## Search among crystals that contain selenium for a given band gap

Among 11 crystals that contain selenium, one is sought whose band gap lies within 0.030 eV of 1.372 eV. Each candidate is calculated in turn with GLLB-SC in GPAW. Geometries were taken from a prior relaxation with r2SCAN+D3(BJ). The candidates with their known mean atomic mass are as follows.

| candidate | structure | mean atomic mass (u) |
|---|---|---|
| WMoSe3S | P2_1/m | 91 |
| ZrSnSe2S2 | P3m1 | 72 |
| Sn3Se4S2 | R3 | 82 |
| Ga6In2Se5S3 | P3m1 | 71 |
| Mo4Te6SeS | Pm | 105 |
| MoTeSe | C2/m | 101 |
| Pt2SnSe3S3 | P3m1 | 94 |
| Bi2TeSe2 | R-3m | 141 |
| As2SeS2 | I4_1md | 59 |
| ZrHfSe3S | Cm | 90 |
| GaInSe2 | R3m | 86 |

The choice is guided by earlier results for crystals that contain selenium: in most of them, a higher mean atomic mass is accompanied by a smaller band gap. GaInSe2 is calculated first, giving a band gap of 1.095 eV. This is too low, so a crystal with a lower mean atomic mass is taken next: ZrSnSe2S2, with 72 u. It gives 1.356 eV. The crystal sought has thus been found, and the search is complete.